The aim of this search is to find which of 8 crystals that contain platinum has a shear modulus of 31.66 GPa, within 0.60 GPa. The shear modulus is calculated with PET-OMat-S+D3(BJ) in UPET for one candidate at a time. The following table collects the volume per atom of every candidate, taken from earlier calculations.

| candidate | structure | volume per atom (Å³) |
|---|---|---|
| PtSnS4 | P2/m | 19.834 |
| ZrHf2PtS8 | P-1 | 20.716 |
| HfPtS4 | C2/m | 20.042 |
| ZrPt2S6 | P-31m | 20.396 |
| HfPtSi | half-Heusler | 18.357 |
| Zr2PtS6 | P-31m | 20.913 |
| Pt2Sn2SeS7 | Cm | 20.879 |
| PtSn2S6 | P-3m1 | 20.669 |

Among crystals that contain platinum, earlier results show that those with a larger volume per atom mostly have a lower shear modulus. This trend guided the choice of candidates.

The first candidate is ZrPt2S6, and its shear modulus comes out as 16.39 GPa. Since the result lies below the target, the next candidate should have a smaller volume per atom. This is PtSnS4, with 19.834 Å³, and its calculation gives 31.34 GPa. With this result the search is complete: this crystal is the one that was looked for, and it took two runs to find it.